This brief looks for the thickness of a film with (100) faces at which SiO2 (rutile) has an ionisation energy of 8.679 eV, to within 0.009 eV. The calculations use PBEsol and are run with VASP 6.6.1. For reference, the available settings are 6.3, 8.4, 10.5 and 12.6 Å, and no others.

We begin at 6.3 Å, which gives 8.763 eV. A value above the target at the outermost setting leaves settings on one side only. The next, 8.4 Å, yields 8.684 eV. With this, the target of 8.679 eV is reached within the tolerance, and no further runs are needed.